Sought is the biaxial strain in the (0001) plane at which V2WMoS8 (P-6m2) has a maximum atomic spin moment of 0.603 μB (within 0.008 μB). Calculations with rev-vdW-DF2 in VASP are used for this. No settings other than -1.5, -0.75, 0, +0.75 and +1.5 % are accessible for the runs.

A first run at 0 % gives 0.649 μB. The value is too high. Since the direction is not yet known, +1.5 % is tried next, and 0.686 μB is obtained. The last two runs are joined by a straight line, which meets the target at about -1.86 %. The nearest setting, -1.5 %, gives 0.531 μB. As the target is bracketed by -1.5 % and 0 %, the run at -0.75 % is made next. It gives 0.604 μB. Since the tolerance is satisfied, the search stops at this point, after four runs.